Share of P replaced by As as a control on the volume per atom of InP (zinc blende)

Using PBE in GPAW 26.7.0, we look for the share of P replaced by As that brings the volume per atom of InP (zinc blende) to 27.7 Å³, allowing a tolerance of 0.2 Å³. No settings other than 0, 25, 50, 75 and 100 % were considered in the runs.

A first calculation at 100 % gives a value of 29.4 Å³. With the extreme setting already giving too high a value, the search can only proceed in one direction. The next run therefore uses 75 %, and the value it gives is 28.6 Å³. A straight line through the last two runs reaches the target at about 47 %. The nearest available setting is 50 %, which gives 27.8 Å³. With the result now inside the tolerance, the search ends. It required three runs in all.

The following table summarizes each of the runs described above, in order of execution.

| share replaced (%) | volume per atom (Å³) |
|---|---|
| 100 | 29.4 |
| 75 | 28.6 |
| 50 | 27.8 |